**Effect of biaxial strain in the (001) plane on the in-plane stress of ZrMo2 (cubic Laves)**

Calculations with PET-OMat-S, performed in UPET, are used to determine the biaxial strain in the (001) plane at which ZrMo2 (cubic Laves) attains an in-plane stress of 5.0 GPa, within 0.5 GPa. Runs are restricted to the settings -2.4, -1.2, +1.2 and +2.4 %.

The first run, at -1.2 %, gives -2.7 GPa. At this stage the result was too low. It is known that more stretching needs more tensile stress. Accordingly, the search moved to +1.2 %, where the calculated value was 2.6 GPa.

A linear estimate from the last two runs places the target near +2.3 %. The closest available setting is +2.4 %, which gives 4.9 GPa. As this is within the tolerance of the target value, no further runs were made. The search required three runs.